The aim here is to find the thickness of a film with (11-20) faces at which La2O3 (P-3m1) has an electron affinity of 1.337 eV, give or take 0.004 eV. Each run uses PBE in VASP. The structures used here had been relaxed beforehand with a different method, PBEsol. The available settings are limited to 3.9, 5.9, 7.8 and 9.8 Å.

We start at 9.8 Å, which gives 1.209 eV.

Run one used an extreme setting, and its value was too low. That leaves settings on one side only, and 5.9 Å comes next, giving 1.324 eV.

The result moved toward the target without reaching it, so 3.9 Å comes next. It gives 1.335 eV.

Close enough to 1.337 eV, so no further runs are needed.